## Strain along [100] under uniaxial stress and the mean nearest-neighbour distance of YScAl2N4 (Pmm2)

This section asks one question. What strain along [100] under uniaxial stress gives YScAl2N4 (Pmm2) a mean nearest-neighbour distance of 2.0686 Å, within 0.0020 Å? Runs with PBEsol in Quantum ESPRESSO settle it. The calculations can be done at -4.5, -3, -1.5 and 0 % only.

The first run, at -4.5 %, gives 2.0525 Å. A value that is too low calls for a change of setting. Since stretching a crystal usually moves its atoms apart, the change went toward -1.5 %. This gave 2.0836 Å. By a linear estimate from the last two runs, the target lies near -2.9 %. The closest setting is -3 %. Its result is 2.0677 Å. This is within the tolerance, and the search ends.